Question: which of 12 crystals of space group R-3m has an elastic constant C12 of 88.1 GPa, within 4.0 GPa? The elastic constant C12 is calculated for one candidate at a time, with MACE-MPA-0 in MACE. The table below gives the volume per atom of the candidates as found in earlier calculations.

```
candidate  volume per atom (Å³)
ScAl2CNO                  11.27
TaNbSi2                   16.46
Ni3PtSi8                  14.23
Mg2AsBr                   23.42
ZnPtO2                    11.88
AlIn3N4                   11.84
Na2Li2SO                  16.92
YAlN2                     11.47
TiSiO4                    20.59
Si3C                      15.01
Ta8C5                     13.00
In2Ni3Cu3                 13.72
```

Among crystals of space group R-3m, a larger volume per atom mostly goes with a lower elastic constant C12, according to earlier results. The choice follows this. First candidate: AlIn3N4, with an elastic constant C12 of 143.7 GPa. The result is above target. Next comes TaNbSi2, whose volume per atom is larger at 16.46 Å³, and it gives 26.4 GPa. Drawing a straight line through the two latest points gives a volume per atom of roughly 14.03 Å³. Ni3PtSi8, with 14.23 Å³, is nearest and yields 122.2 GPa. The last two results, joined by a straight line, point to a volume per atom of about 15.02 Å³. Taking Si3C, at 15.01 Å³, gives 91.6 GPa. It meets the target of 88.1 GPa. This is the crystal sought.